Using VASP at the r2SCAN+rVV10 level, we looked for a crystal among 9 crystals with the half-Heusler structure whose lattice parameter a is 4.8550 Å, within 0.0200 Å, one calculation at a time.

For all candidates the mean atomic mass is already available:

| candidate | mean atomic mass (u) |
|---|---|
| NbFeP | 59.9 |
| TiNiGe | 59.7 |
| TiPdGe | 75.6 |
| LaOF | 58.0 |
| NbRuSi | 74.0 |
| TiPtGe | 105.2 |
| LiZnP | 34.4 |
| LiZnN | 28.8 |
| InAuSn | 143.5 |

Among earlier results for crystals with the half-Heusler structure, those with a higher mean atomic mass mostly have a larger lattice parameter a, which guides the choice here.

The first candidate is TiPdGe, with a lattice parameter a of 5.9076 Å.

Above the target, hence a lower mean atomic mass: LiZnN, with 28.8 u, gives 4.8593 Å.

That identifies the crystal sought, and no further candidates are needed.